The aim is to find, among 15 crystals that contain fluorine, a crystal whose volume per atom is 20.05 Å³ to within 0.40 Å³. Candidates were calculated one after another using PBE in the unnamed plane-wave code. Each candidate is listed below together with its known mean atomic mass.

```
candidate          structure  mean atomic mass (u)
KZnF3       cubic perovskite                 32.29
Li2AgF5                 Cmcm                 27.09
CaLiF3      cubic perovskite                 20.80
ZnCuF4                I4/mcm                 34.15
BaCdBiF               P4/nmm                119.43
KInF4                  I-4m2                 38.32
Na3LiF4                Pm-3m                 18.99
CdF2                P4_2/mnm                 50.14
CsSnF3      cubic perovskite                 61.72
Rb2SnF6                P-3m1                 44.85
SnF2                P4_12_12                 52.24
FeCuRh2F12               P-1                 34.57
ZrNiF6                 Fm-3m                 32.99
Tl2SnF6                P-3m1                 71.27
Ag2SnF6                P-31m                 49.83
```

For crystals that contain fluorine, earlier results indicate that the volume per atom is mostly larger where the mean atomic mass is higher. The choice of candidates follows this tendency. Starting with KZnF3, the result is 14.06 Å³. The value lies below the target. CsSnF3, whose mean atomic mass is higher at 61.72 u, is therefore calculated next and gives 22.21 Å³. Linear estimate from the last two results: a mean atomic mass of about 53.92 u. The closest remaining candidate is SnF2, at 52.24 u. It gives 19.99 Å³. For SnF2, the value of 19.99 Å³ is close enough to 20.05 Å³, and the search is complete.